**Selecting among films that contain selenium by electron affinity**

Calculations with r2SCAN in the unnamed code are used to find, among 11 films that contain selenium, one whose electron affinity is 3.553 eV within 0.050 eV. Candidates are taken one at a time.

For each candidate, the band gap is already known from previous calculations and is tabulated below.

| candidate | crystal structure | film | band gap (eV) |
|---|---|---|---|
| Cd2Hg2Te3Se(11-20) | R3m | 11.6 Å | 0.9 |
| Li2Nb2SeO5(10-11) | – | 9 Å, Se at the surface | 2.5 |
| SnSeS(110) | Imma | 5.4 Å | 1.3 |
| CdSe(10-10) | wurtzite | 15.2 Å | 1.5 |
| SrAlGaSe4(101) | P4/nbm | 9.6 Å | 2.4 |
| Zn4CdTe4Se(100) | Imm2 | 4.3 Å | 2.7 |
| GaCdSbSe(11-20) | R3m | 10.8 Å | 1.4 |
| ScInSe2(11-20) | R3m | 9.6 Å | 1.1 |
| ZnCdSe2(11-20) | R3m | 4.1 Å | 2.5 |
| CdHg2Se2S(100) | Cmc2_1 | 19.2 Å | 0.8 |
| ZnSe(11-20) | wurtzite | 8.0 Å | 2.7 |

In earlier results for films that contain selenium, a smaller electron affinity was mostly found where the band gap was larger. This relation, limited to films that contain selenium, is used to select candidates.

The first calculation, for GaCdSbSe(11-20), yields 3.848 eV. Too high, so the search moves to a larger band gap. CdSe(10-10), at 1.5 eV, yields 4.508 eV. This goes against the rule of thumb: CdSe(10-10) lies further from the target, showing that band gap is not the whole story. The search goes on. Since the result exceeds the target, Zn4CdTe4Se(100) is chosen next for its larger band gap of 2.7 eV. Its value is 2.981 eV. The last two results, taken on a straight line, point to a band gap of about 2.3 eV. Of those still untried, SrAlGaSe4(101) (2.4 eV) lies closest, and it gives 3.549 eV. This crystal matches the target within the tolerance and is the one sought.